I search for the biaxial strain in the (100) plane that gives LaLuAl2O6 (Imm2) a volume per atom of 10.53 Å³ (tolerance 0.01 Å³), calculating with MACE-MPA-0 in MACE. The settings available to me are -1.5, -1, -0.5 and 0 %, and no others.

I start at 0 %, which gives 10.68 Å³.

Stretching a crystal usually gives it more volume. With the current value too high, that points me to -1 %, and the run there gives 10.53 Å³.

That is inside the tolerance, and I need no further runs.